# Finding the pressure at which Li3Sb (P6_3/mmc) reaches a wanted band gap

Problem: at which pressure does the band gap of Li3Sb (P6_3/mmc) reach 0.439 eV, within 0.010 eV? I answer this with LDA (VWN) calculations in FLEUR. Before these calculations, I relaxed the crystal structures with PBEsol. Runs are only possible at 0, 1.5, 3 and 4.5 GPa.

A first run at 4.5 GPa yields 0.213 eV. Starting from the extreme setting gave a value that is too low, so I move inward to 3 GPa. The result is 0.283 eV.

The straight line through the last two runs crosses the target at about -0.3 GPa. I therefore calculate at 0 GPa, the nearest setting, which yields 0.441 eV. This is within the tolerance, so the search ends here after three runs.

I collect all of these runs in the following table, in the order in which I made them.

```
pressure (GPa)  band gap (eV)
4.5                     0.213
3                       0.283
0                       0.441
```